**Searching films that contain bismuth for a wanted ionisation energy**

Goal: an ionisation energy of 2.1 eV, within 0.1 eV. Candidates: 12 films that contain bismuth. Method: PBEsol in GPAW 26.7.0, one candidate per run. We already know the mean nearest-neighbour distance of every candidate from earlier calculations. Here they are.

```
candidate          crystal structure                    film  mean nearest-neighbour distance (Å)
Na3Bi(110)                     Fm-3m                   5.4 Å                                 3.14
B3BiSbAs(11-20)                 P3m1                   7.3 Å                                 2.15
Bi3SbTe3S3(010)                   Cm                   6.3 Å                                 2.65
Bi2SeO2(101)                  I4/mmm                   7.4 Å                                 2.31
Sr2Zn2BiAsF2(100)                  –  8 Å, Bi at the surface                                 2.46
CsNa2Bi(110)                 Heusler                   5.7 Å                                 3.28
Bi2TeO2(101)                  I4/mmm                   7.6 Å                                 2.35
InBi(110)                zinc blende                  11.8 Å                                 2.89
TlBiCl4(010)                    Cmmm                  10.1 Å                                 2.77
BiP(11-20)                       R3m                  12.2 Å                                 2.68
NbVBi2O8(100)                  I-4m2                   7.4 Å                                 1.85
AgBiS2(11-20)                   R-3m                   8.0 Å                                 2.47
```

Earlier results for films that contain bismuth show that a larger mean nearest-neighbour distance mostly goes with a lower ionisation energy. This guides the choice.

We calculate AgBiS2(11-20) first. It gives 4.7 eV.

The result is above the target. Next: a crystal with a larger mean nearest-neighbour distance, namely Na3Bi(110) (3.14 Å). Result: 3.0 eV.

Too high. We move to a larger mean nearest-neighbour distance and pick CsNa2Bi(110), whose mean nearest-neighbour distance is 3.28 Å. This gives 2.1 eV.

The result is within the tolerance of the target. We have found the crystal.